# Which biaxial strain in the (010) plane brings In4AsP3 (Cm) to the desired density

The task was to determine the biaxial strain in the (010) plane that brings the density of In4AsP3 (Cm) to 4.890 g/cm³ within 0.005 g/cm³. I used GFN1-xTB in tblite for this. Only the settings -1, -0.5, 0, +0.5 and +1 % can be run, and no values in between.

At 0 %, the first calculation gave 4.836 g/cm³. With the result too low, I relied on the fact that stretching a crystal usually lowers its density. That points towards −1 %, which gave 4.887 g/cm³. With this result the target is met within the tolerance, after two runs.